# Setting the density of CsCdIF2 (Pmmm) through the choice of biaxial strain in the (001) plane

We seek the biaxial strain in the (001) plane at which the density of CsCdIF2 (Pmmm) reaches 4.943 g/cm³ within 0.006 g/cm³, using calculations with PET-OMat-S in UPET 0.3.1. The accessible settings are limited to -1, -0.5, 0, +0.5 and +1 %.

The calculation at 0 % comes first and gives 4.885 g/cm³. Because stretching a crystal usually lowers its density, a value that is too low calls for -0.5 %. This gives 4.913 g/cm³. From a straight line through the last two results, the target lies at about -1.04 %. We run at -1 %, the nearest setting available, and obtain 4.942 g/cm³. The target of 4.943 g/cm³ is thus met within tolerance, after three runs.

The table below gives every run in chronological order.

| strain (%) | density (g/cm³) |
|---|---|
| 0 | 4.885 |
| -0.5 | 4.913 |
| -1 | 4.942 |